# Tuning the band gap of KLaHf2O6 (P4/mmm) by pressure

To determine the pressure that gives KLaHf2O6 (P4/mmm) a band gap of 4.05 eV (within 0.01 eV), I performed calculations with r2SCAN+D3(BJ)-ATM in the unnamed plane-wave code. The available data are limited to the settings 0, 1.5, 3 and 6 GPa.

A first calculation at 6 GPa yields 4.15 eV. I began at one end of the range of settings, and the result there was too high. All remaining candidates lie on the opposite side, so the second run uses 3 GPa. It gives 4.10 eV.

A straight line through the last two runs reaches the target at about 0.0 GPa. The nearest available setting is 0 GPa, and there I obtain 4.05 eV. This meets the target of 4.05 eV within the tolerance, which concludes the search.